**Screening crystals of three elements by effective hole mass**

The search covers 8 crystals of three elements. Target: an effective hole mass of 1.99 mₑ, within 0.07 mₑ. Each candidate is calculated in turn, with mBJ in VASP. All crystal structures come from an earlier relaxation with PBE.

The band gap of every candidate is known from earlier calculations. It is listed below.

| candidate | structure | band gap (eV) |
|---|---|---|
| Al4AsP3 | Amm2 | 2.1 |
| Zn3Cd4Te7 | Imm2 | 1.8 |
| MgZn6O7 | Imm2 | 2.7 |
| Al4AsP3 | P-4m2 | 2.2 |
| YSc2N3 | Immm | 1.0 |
| K2CuSb | Cmcm | 1.8 |
| HfSnO4 | Cmmm | 3.9 |
| YAlO3 | I4/mcm | 4.9 |

Earlier results cover crystals of three elements. In these, the effective hole mass is mostly larger where the band gap is larger. The search uses this as a guide.

1. The first candidate is Al4AsP3 (Amm2). Its effective hole mass comes out at 0.37 mₑ.
2. That is too low. The next candidate has a larger band gap: YAlO3, at 4.9 eV. It gives 2.29 mₑ.
3. That is too high. The next candidate has a smaller band gap: HfSnO4, at 3.9 eV. It gives 2.00 mₑ.

This is the crystal sought. The search ends after three runs.